Our task concerns ZrSiC2 (P6_3mc). We look for the biaxial strain in the (0001) plane at which its density is 4.62 g/cm³, within 0.02 g/cm³. The calculations use PBEsol and run in GPAW 26.7.0. Only the following settings can be chosen for a run: -2.4, -1.2, 0, +1.2 and +2.4 %.

The first run is at 0 %. It gives 4.54 g/cm³. The current value is too low. Here the physics helps, since stretching a crystal usually lowers its density. The next setting is therefore -2.4 %. It gives 4.70 g/cm³.

The last two runs define a straight line. That line hits the target near -1.2 %. We run at -1.2 %, the nearest setting, and obtain 4.62 g/cm³. This is within the tolerance. So the search stops here.